# Tuning the band gap of SnS2 (CdI2 type) by number of layers

The task is to find the number of layers at which the band gap of SnS2 (CdI2 type) reaches 1.294 eV, within 0.010 eV. This is determined by calculations with PBEsol+D3(BJ) in VASP. All calculations used geometries relaxed beforehand with PBE+D3(BJ). Calculations are available only at the following settings: 1, 2, 3 and 5 layers.

The search starts at 1 layer, with a result of 1.497 eV. The first run used a setting at one end of the range, and its result was too high. Only settings on one side of it remain, so 2 layers is run next. It gives 1.433 eV.

The change was in the right direction but too small. A run further on, at 5 layers, yields 1.295 eV. This meets the target of 1.294 eV within the tolerance, and the search stops here.